At which strain along [100] under uniaxial stress does the density of Ta3SbO10 (Pm) reach 5.779 g/cm³, within 0.007 g/cm³? We answer this with MACE-MPA-0 calculations in MACE 0.3.16. We can only run the calculations at -1.6, -0.8, 0, +0.8 and +1.6 %.

Run one is at 0 %. It gives 5.730 g/cm³.

The current value is too low. From physics, stretching a crystal usually lowers its density. That points us to −0.8 %, and the run gives 5.760 g/cm³.

A linear estimate based on the last two runs gives −1.31 %. Next is −1.6 %, the closest available setting, with a result of 5.794 g/cm³.

The target of 5.779 g/cm³ lies between the results for −1.6 % and −0.8 %, which are neighbouring settings, but neither result is within the tolerance. The closest is −1.6 %, with 5.794 g/cm³. A straight line between the two results reaches the target at about −1.25 %.